Selecting among crystals that contain gallium by their elastic constant C12

Which of 8 crystals that contain gallium has an elastic constant C12 of 44.8 GPa, within 0.9 GPa? The elastic constant C12 was calculated for one candidate at a time with PBE+D4 in CP2K.

Earlier calculations provide the volume per atom for every candidate, as given in the following table.

```
candidate           volume per atom (Å³)
GaInSe2 (P-6m2)                     26.8
Ga2TeSe (P-6m2)                     27.3
GaBP2 (R3m)                         15.6
Al2GaAs3 (P3m1)                     22.9
GaInS2 (P-6m2)                      23.5
GaInN2 (P3m1)                       13.7
GaSb (zinc blende)                  28.9
AlGa2As2P (I-4m2)                   22.0
```

For crystals that contain gallium, earlier results indicate that the elastic constant C12 is mostly lower where the volume per atom is larger. The choice of candidates follows this tendency.

A first calculation on Al2GaAs3 yields 43.8 GPa.

The next candidate is AlGa2As2P, selected for its smaller volume per atom of 22.0 Å³, since the previous value was too low. Its result is 26.8 GPa.

The result for AlGa2As2P does not follow the expected trend and moves away from the target. The volume per atom is therefore only a partial guide, and further candidates are considered. To raise the result, a candidate with a smaller volume per atom is needed. GaBP2, at 15.6 Å³, gives 45.1 GPa.

This is the crystal that was looked for, and the search concludes after three runs.